For NaZnHBr2 (Pmmm), which pressure gives a density of 5.0 g/cm³, within 0.1 g/cm³? Each run is a MACE-MPA-0 calculation in MACE. Runs can be made only at 0, 5, 10 and 15 GPa. Settings in between cannot be run.

First run: 15 GPa, giving 5.2 g/cm³. Because pressure raises the density and the current value is too high, the next setting to try is 10 GPa. This yields 4.9 g/cm³. The target was 5.0 g/cm³. This result is within the tolerance, so the search ends. Interpolation between the runs puts exactly 5.0 g/cm³ at about 11.67 GPa.